## Searching sheets that contain iodine for a desired band gap

Our target is a band gap of 3.63 eV, within 0.10 eV, among 11 sheets that contain iodine. Candidates are calculated one at a time with PBE+D3(BJ) in GPAW 26.7.0.

We start from the mean nearest-neighbour distance values of the candidates, which earlier calculations have already provided.

| candidate | form | mean nearest-neighbour distance (Å) |
|---|---|---|
| InTeI | single layer | 2.769 |
| BiI3 | 4 layers | 3.091 |
| MgI2 | 2 layers | 2.915 |
| Al2GeI2 | turned 180°, I over Al | 2.741 |
| BiTeI | single layer | 3.116 |
| IrAsI | 4 layers | 2.560 |
| Sb2IBrO2 | 2 layers | 2.583 |
| Hf2As2IBr | single layer | 2.705 |
| As4P3I3 | 2 layers | 2.557 |
| CaMg2I6 | single layer | 2.949 |
| Hf2P3I3 | single layer | 2.626 |

We are guided by earlier results for sheets that contain iodine, in which a larger mean nearest-neighbour distance mostly came with a larger band gap.

The search starts with InTeI, which gives 1.99 eV. This is too low, so we turn to a crystal with a larger mean nearest-neighbour distance: MgI2, whose mean nearest-neighbour distance is 2.915 Å. It gives 3.61 eV. This is close enough to 3.63 eV to satisfy the tolerance, and we take this crystal as the result.